### Films with (010) faces that contain tellurium: selection by ionisation energy

Which of 9 films with (010) faces that contain tellurium has an ionisation energy of 5.556 eV, within 0.040 eV? To answer this, the ionisation energy is calculated for one candidate at a time with PBEsol in GPAW 26.7.0.

Earlier calculations give the band gap of each candidate, as listed below.

```json
[
  {"candidate": "GeSnTeSe(010)", "crystal structure": "Cm", "film": "6.3 Å", "band gap (eV)": 0.464},
  {"candidate": "VNiTe4(010)", "crystal structure": "P2_1/m", "film": "3.6 Å", "band gap (eV)": 0.182},
  {"candidate": "K4TeC4S3N4(010)", "crystal structure": "–", "film": "13 Å, Te at the surface", "band gap (eV)": 3.545},
  {"candidate": "Sc2Sb2Te5Se(010)", "crystal structure": "Cm", "film": "8.0 Å", "band gap (eV)": 0.323},
  {"candidate": "Sn2Sb2Te4Se(010)", "crystal structure": "Cm", "film": "12.2 Å", "band gap (eV)": 0.308},
  {"candidate": "Ge4Te2SeS(010)", "crystal structure": "Cm", "film": "6.0 Å", "band gap (eV)": 0.550},
  {"candidate": "Ge5Te3S2(010)", "crystal structure": "Cm", "film": "8.0 Å", "band gap (eV)": 0.697},
  {"candidate": "MgCd2Te3(010)", "crystal structure": "Imm2", "film": "13.7 Å", "band gap (eV)": 1.586},
  {"candidate": "Cd3Te2Se(010)", "crystal structure": "Imm2", "film": "6.7 Å", "band gap (eV)": 1.490}
]
```

Previous results show a trend within films with (010) faces that contain tellurium: a larger band gap mostly goes with a higher ionisation energy. The search uses this to choose. For the first candidate, GeSnTeSe(010), the ionisation energy comes out as 4.642 eV. A larger band gap is needed after this low result, and K4TeC4S3N4(010), at 3.545 eV, is calculated next, giving 5.575 eV. The result matches the target of 5.556 eV within the tolerance, so this is the crystal that was looked for.